The question was at which biaxial strain in the (110) plane the Drude plasma energy of V (bcc) came to 8.13 eV, within 0.01 eV. This was answered by PBE calculations in VASP 6.6.1. Runs were possible only at -0.75, 0, +0.75 and +1.5 %.

A first calculation at 0 % gave 8.08 eV. Since the value was too low and one run gave no direction, the next run was placed at +1.5 %. Result: 7.98 eV.

From a straight line through the last two points, the target lay at about -0.75 %. At -0.75 %, the nearest available setting, the result was 8.13 eV. This result was close enough to the target of 8.13 eV, within the tolerance, and the search was finished.